Target: a defect formation energy of 5.7 eV within 0.2 eV, among 11 carbon interstitials. Each candidate is calculated in turn with PBEsol in VASP 6.6.1. From previous calculations, the candidates have the following maximum shifts of a host atom:

| candidate | crystal structure | defect | max. shift of a host atom (Å) |
|---|---|---|---|
| ZrHfAl4C5 | R3m | C interstitial, cell of 34 atoms | 0.58 |
| TaWMoN3 | P3m1 | C interstitial, cell of 25 atoms | 0.54 |
| HfNi5 | F-43m | C interstitial, cell of 25 atoms | 0.41 |
| LaB6 | Pm-3m | C interstitial, cell of 29 atoms | 0.62 |
| Ba3Mo2O7 | I4/mmm | C interstitial, cell of 25 atoms | 0.18 |
| Hf2NbCN2 | P3m1 | C interstitial, cell of 25 atoms | 0.20 |
| ScBC | P6_3/mmc | C interstitial, cell of 25 atoms | 0.68 |
| FeNi | P4/mmm | C interstitial, −4.5% biaxial strain in the (001) plane, cell of 33 atoms | 0.14 |
| ScTaB4 | Pmmm | C interstitial, cell of 25 atoms | 0.49 |
| TiSi | Pnma | C interstitial, cell of 33 atoms | 0.17 |
| MnNi3 | Cu3Au type | C interstitial, cell of 33 atoms | 0.08 |

Earlier results for carbon interstitials show that a larger maximum shift of a host atom mostly goes with a higher defect formation energy. This guides the choice of candidates.

Starting with the C interstitial in ZrHfAl4C5: defect formation energy 2.8 eV.

Since the result falls short, the next pick has a larger maximum shift of a host atom: the C interstitial in ScBC at 0.68 Å, yielding 5.8 eV.

Close enough to 5.7 eV, so this is the crystal sought.